Among 13 single layers, I searched for one whose minimum direct gap is 1.0 eV to within 0.1 eV. Each candidate was calculated separately with rVV10 in the unnamed code.

For each candidate, the mean nearest-neighbour distance from earlier calculations is as follows.

```json
[
  {"candidate": "MoTe2", "mean nearest-neighbour distance (Å)": 2.76},
  {"candidate": "GaInSe2", "mean nearest-neighbour distance (Å)": 2.61},
  {"candidate": "NbBr2O", "mean nearest-neighbour distance (Å)": 2.26},
  {"candidate": "Ge2Sb4Te7Se", "mean nearest-neighbour distance (Å)": 2.99},
  {"candidate": "GeSnF4", "mean nearest-neighbour distance (Å)": 2.01},
  {"candidate": "SnS", "mean nearest-neighbour distance (Å)": 2.62},
  {"candidate": "Ge4NClF4", "mean nearest-neighbour distance (Å)": 2.00},
  {"candidate": "BiBrO", "mean nearest-neighbour distance (Å)": 2.65},
  {"candidate": "ZrSeS", "mean nearest-neighbour distance (Å)": 2.62},
  {"candidate": "MoSeS", "mean nearest-neighbour distance (Å)": 2.48},
  {"candidate": "In2Bi2Sb2Te9", "mean nearest-neighbour distance (Å)": 3.03},
  {"candidate": "In2SiS3", "mean nearest-neighbour distance (Å)": 2.40},
  {"candidate": "Pt2Sn3S10", "mean nearest-neighbour distance (Å)": 2.51}
]
```

Among single layers, earlier results indicate that a larger mean nearest-neighbour distance usually comes with a smaller minimum direct gap. This tells me which candidate to try.

I started with Ge4NClF4 and obtained 3.3 eV.

The result is above the target. Next came BiBrO, with a larger mean nearest-neighbour distance of 2.65 Å, which gave 2.7 eV.

To bring the value down, I picked In2Bi2Sb2Te9, with a larger mean nearest-neighbour distance (3.03 Å), and got 0.7 eV.

From a straight line through the last two results, the target lies at a mean nearest-neighbour distance of about 2.97 Å. The run for Ge2Sb4Te7Se, the nearest remaining candidate at 2.99 Å, gave 0.5 eV.

Against the rule of thumb, Ge2Sb4Te7Se moved away from the target. Since the mean nearest-neighbour distance does not decide everything, I carried on. To bring the value up, I picked MoTe2, with a smaller mean nearest-neighbour distance (2.76 Å), and got 1.0 eV.

With this result inside the tolerance, I have found the crystal, after five runs.